This example asks at which biaxial strain in the (001) plane the density of ScGaP2O8 (P-4) equals 2.45 g/cm³, to within 0.01 g/cm³. We answer it by calculations in the unnamed plane-wave code with r2SCAN. Calculations are available only at the following settings: -2, -1, 0, +1 and +2 %.

The search begins at 0 %, where the result is 2.48 g/cm³. The value so far is too high. Since stretching a crystal usually lowers its density, the next setting should lie on the side this indicates, so we try +1 %. It gives 2.45 g/cm³. This lies close enough to the target, and we stop here.